We want to find the share of Ru replaced by Co that brings the Debye temperature of AlRu (CsCl type) to 613.7 K, within 6.0 K. The Debye temperature is calculated with PET-OMAD-S, using UPET. Runs are possible at 0, 25, 50, 75 and 100 % and at no other setting.

The first run, at 25 %, gives 534.5 K. This is too low, and one run alone does not show which way to go, so a second run is made at 0 %. It gives 492.4 K.

From the last two runs, a linear estimate places the target near 72 %. The run at 75 %, the nearest available setting, gives 611.3 K. This is within the tolerance, so the search ends here after three runs.